## Screening crystals that contain platinum by bulk modulus

Looking for a bulk modulus of 343 GPa within 7 GPa among 9 crystals that contain platinum, calculating one candidate at a time with PBEsol in the unnamed code.

The table below gives the formation energy of each candidate, taken from earlier calculations.

| candidate | structure | formation energy (eV/atom) |
|---|---|---|
| PtRuW2 | Pmm2 | -0.129 |
| PdPt2Sn6 | P-3m1 | -0.466 |
| VPt2 | Immm | -0.575 |
| PtWSi | Pnma | -0.343 |
| YGaPt2 | P6_3/mmc | -1.052 |
| NiPt2Sn | P4/mmm | -0.375 |
| PtRu5 | R32 | 0.005 |
| Ta2PtW | P4/mmm | -0.281 |
| Ni3Pt | Cu3Au type | -0.063 |

Earlier work on crystals that contain platinum suggests a rule of thumb: where the formation energy is higher, the bulk modulus is mostly higher too. We follow it here.

Run 1 is PtWSi, and the bulk modulus comes out as 267 GPa. Too low, so we chose Ni3Pt, with a higher formation energy of -0.063 eV/atom. It gives 238 GPa. Not what the rule of thumb predicted: Ni3Pt is further off. Formation energy isn't everything here. On to the next. Being below the target, the result points to a higher formation energy. For PtRu5 (formation energy 0.005 eV/atom), the calculation gave 340 GPa. That settles it: this is the crystal we were looking for.